At which share of Sn replaced by Si does the volume per atom of Li2SnF6 (P321) come to 10.51 Å³, within 0.09 Å³? HSE06 calculations in the unnamed code were used to find out. No runs could be made outside the settings 0, 33.3, 66.7 and 100 %.

The first run, at 100 %, gave 9.92 Å³. The initial setting was at one end of the range, and the result was too low. All remaining candidates lay on one side of it. The next run used 66.7 % and gave 10.56 Å³. That value lay within the tolerance, and the search was closed.